## The in-plane stress of Nd2NiO4 (I4/mmm) versus the biaxial strain in the (110) plane, and where it meets the target

Here the goal is an in-plane stress of −6.93 GPa for Nd2NiO4 (I4/mmm), within 0.60 GPa, and the setting to vary is biaxial strain in the (110) plane. All runs use PBEsol in VASP. Keep in mind that calculations could only be done for -2, -1, +1 and +2 %.

The first run, at +2 %, gives 6.02 GPa. Given that more stretching needs more tensile stress and that the result is too high, −1 % is next. That run returned −3.34 GPa. The last two results, joined by a straight line, hit the target at roughly −2.2 %. So next is −2 %, giving −6.80 GPa. That is within tolerance of the target, so the search stops here.